Among 9 crystals of space group Cmmm, one with a longitudinal speed of sound of 4.5 km/s within 0.1 km/s is sought. The calculations use MACE-MPA-0 in MACE, one candidate at a time. Listed here is mean nearest-neighbour distance for the candidates, as found in earlier calculations.

```
candidate,mean nearest-neighbour distance (Å)
MgZn4CdO6,2.13
ZrTiW12,2.74
Bi4TeSO4,2.53
Ba2SrSn3O9,2.24
NaSrSn2O6,2.17
ZrV,2.81
YZnNi4,2.51
Hf3TiC4,2.28
TiMo,2.68
```

For crystals of space group Cmmm, earlier results indicate that longitudinal speed of sound mostly falls where mean nearest-neighbour distance is larger. The search uses this to pick candidates.

A first calculation on ZrTiW12 yields 5.1 km/s. Too high. Next is ZrV, whose mean nearest-neighbour distance of 2.81 Å is larger, with a result of 4.4 km/s. That matches 4.5 km/s closely enough, so the search stops after two runs.